This search covers 15 crystals of space group Cm. It seeks a Debye temperature of 228 K (tolerance 5 K) and calculates it with Stillinger-Weber in LAMMPS for one candidate at a time.

The mean atomic mass of each candidate is already known:

| candidate | mean atomic mass (u) |
|---|---|
| ZnCd4Se3S2 | 82 |
| Zn3CdHg2Se6 | 99 |
| Zn3CdSeS3 | 60 |
| Cd2Hg3Te3Se2 | 137 |
| Zn3HgTe2Se2 | 101 |
| Cd6Te5Se | 116 |
| ZnHg3Te2S2 | 123 |
| Hg3SeS2 | 124 |
| Zn10TeSe8S | 72 |
| ZnCd3HgS5 | 76 |
| ZnCdHgTe3 | 127 |
| Zn5CdTe3Se3 | 88 |
| HgCdTe2 | 142 |
| ZnCdHgSe3 | 103 |
| ZnCdHgS3 | 79 |

Guide for crystals of space group Cm, from earlier results: a higher mean atomic mass mostly comes with a lower Debye temperature.

ZnCd3HgS5 is run first and yields 288 K. Too high. Next comes ZnCdHgSe3, with a higher mean atomic mass of 103 u, giving 221 K. Too low, so next is Zn3CdHg2Se6, with its lower mean atomic mass (99 u). It comes out at 227 K. Zn3CdHg2Se6 hits the target of 228 K with 227 K, after three runs.